Pressure as a control of the density in Cu5W (P6_322)

We determine the pressure at which the density of Cu5W (P6_322) reaches 11.54 g/cm³, within 0.03 g/cm³, using WC calculations in GPAW 26.7.0. Calculations are available only at 0, 3, 6, 9 and 12 GPa.

At 3 GPa, the first calculation yields 11.45 g/cm³.
The value so far is too low. Since pressure raises the density, the next run used 9 GPa, which gave 11.77 g/cm³.
A straight line through the two most recent points meets the target near 4.7 GPa. The run at 6 GPa, the nearest possible setting, yields 11.61 g/cm³.
The target of 11.54 g/cm³ lies between the results for 3 GPa and 6 GPa, which are neighbouring settings, but neither is within the tolerance. The closer one is 6 GPa, with 11.61 g/cm³. Linear interpolation between the two reaches the target at about 4.7 GPa.